## Searching crystals of space group P6_3/mmc for one with a wanted volume per atom

The question was which of 12 crystals of space group P6_3/mmc comes to a volume per atom of 23.1 Å³, within 0.5 Å³. I calculated the volume per atom one candidate at a time with PBEsol in the unnamed plane-wave code.

Below is a table of the candidates with their mean atomic mass, known in advance.

| candidate | mean atomic mass (u) |
|---|---|
| V2AsC | 47.2 |
| Ti2GaC | 44.4 |
| Mn3Ir | 89.3 |
| Ti4AlN3 | 32.6 |
| GeSn2 | 103.3 |
| Li2O2 | 11.5 |
| AlCr2C | 35.7 |
| H | 1.0 |
| Ti2AlC | 33.7 |
| Ti2InC | 55.6 |
| SrPtAs | 119.2 |
| Te | 127.6 |

In earlier results for crystals of space group P6_3/mmc, the ones with a higher mean atomic mass mostly have a larger volume per atom too, so I picked candidates with that in mind.

I started with H, whose volume per atom came out at 16.1 Å³.

Being too low, the result pointed to a crystal with a higher mean atomic mass. That was AlCr2C, at 35.7 u, with a result of 10.8 Å³.

Against expectation, the value for AlCr2C drifted away from the target, a sign that the mean atomic mass is not all that matters. I went on searching. To bring the value up, the next candidate needed a higher mean atomic mass, so I took GeSn2 (103.3 u), which gave 23.5 Å³.

That matches 23.1 Å³, so this crystal is the one the search was after.